Dependence of the lattice parameter b of Ta2O5 (Pmmn) on share of Ta replaced by Lu

The question is which share of Ta replaced by Lu brings the lattice parameter b of Ta2O5 (Pmmn) to 13.07 Å, within 0.01 Å. It is answered by r2SCAN calculations carried out with the unnamed plane-wave code. Runs are available at 0, 6.25, 12.5 and 25 % and at no intermediate or further settings.

At 25 %, the first calculation gives 13.24 Å.

The first run used a setting at one end of the available range, and the result was too high. Only settings on one side are therefore left, and 6.25 % was run next. It gave 13.07 Å.

Since this is close enough to 13.07 Å, the search is complete.